## Screening of crystals of space group R32 by band gap

Using PBE0@PBE in GPAW, the band gap of 11 crystals of space group R32 is calculated one candidate at a time until one lies within 0.1 eV of 5.7 eV. All calculations start from structures relaxed with r2SCAN. The known mean atomic mass of the candidates is as follows.

```
candidate  mean atomic mass (u)
TaNbAg2O6                    59
SrZrAl2O6                    33
BaAl2B2O7                    27
CaAl2SnO6                    31
GaInO3                       47
Al2PbB2O7                    33
BaZrAl2O6                    38
ZrAl2PbO6                    45
SrAl2B2O7                    23
SrHfAl2O6                    42
AlGaO3                       29
```

Since earlier results for crystals of space group R32 mostly pair a higher mean atomic mass with a smaller band gap, the candidates are chosen accordingly.

For the first candidate, GaInO3, the band gap comes out as 3.9 eV.

The result falls short of the target. The next candidate therefore has a lower mean atomic mass: SrZrAl2O6 (33 u), which gives 6.1 eV.

Joining the last two results by a straight line gives about 36 u as the mean atomic mass for the target. BaZrAl2O6, with 38 u, is nearest among those left and gives 5.7 eV.

This crystal meets the target of 5.7 eV within the tolerance, and the search stops.